This search concerns Ir (fcc). We want the share of Ir replaced by Rh at which its longitudinal speed of sound is 5.733 km/s, within 0.040 km/s. All runs use PBEsol in VASP. Pick the setting from this list: 0, 25, 50, 75 and 100 %. Other values cannot be run.

First we calculate at 100 %. This gives 6.514 km/s.
The first setting was at the edge of the range. Its result is too high. The remaining settings all lie on one side of it. Next comes 50 %, which gives 5.925 km/s.
From the last two runs, a straight line points to about 34 %. We use 25 %, the nearest available setting. The result is 5.744 km/s.
This is within the tolerance, so the search ends.